At which pressure does the density of TiAl3 (I4/mmm) reach 3.61 g/cm³, within 0.01 g/cm³? We answer this with a series of PBEsol calculations in the unnamed plane-wave code. Because the runs could be performed only at 0, 3, 6 and 9 GPa, the search for the wanted value is restricted to these settings.

Starting at 3 GPa, the calculation returns 3.52 g/cm³. The value so far was too low. Because pressure raises the density, the next run used 9 GPa, which gave 3.68 g/cm³. A linear estimate from the last two runs points to about 6.4 GPa, so we run at 6 GPa, the closest available setting, and obtain 3.61 g/cm³. That is close enough to the target of 3.61 g/cm³, and the search is complete after three runs.